Target: a volume per atom of 20.793 Å³ ± 0.006 Å³ for Zn3Se2S (P3m1). Runs with LDA in CP2K 2026.2 vary the strain along [1-100] under uniaxial stress until the target is met. Runs are possible only at -0.5, 0, +0.5 and +1 %.

The first run, at +1 %, gives 20.838 Å³.

The value so far is too high. Since stretching a crystal usually gives it more volume, the next run uses +0.5 %. It gives 20.796 Å³.

That is within the tolerance. The search ends after two runs.